Our goal is a bulk modulus of 38 GPa, within 8 GPa, among 11 crystals that contain hafnium. We compute the bulk modulus of one candidate after another with r2SCAN+rVV10 in the unnamed plane-wave code. We already know the mean nearest-neighbour distance of each candidate from previous calculations. The values are as follows.

```
candidate,structure,mean nearest-neighbour distance (Å)
HfTiCl8,P2,2.315
HfAl2SnO6,P4/mmm,1.973
CaHfAl2O6,P4/mmm,1.958
HfCl4,P2/c,2.375
SrHfAl2O6,P4/mmm,1.970
HfZnGe2O5,P3m1,2.007
HfPdS4,P2/m,2.443
ZrHf2TiS8,P2/m,2.498
MgHf2ZnO6,R3,2.028
HfN,rock salt,2.257
Sr2HfPbO6,Fm-3m,2.229
```

For crystals that contain hafnium, earlier results link a larger mean nearest-neighbour distance to a lower bulk modulus in most cases. We let this steer the search.

First we calculate HfN, which gives a bulk modulus of 289 GPa.

We need a lower value, so we choose ZrHf2TiS8, with a larger mean nearest-neighbour distance of 2.498 Å. Its result is 39 GPa.

That value matches the target, 38 GPa, and the search ends after two runs.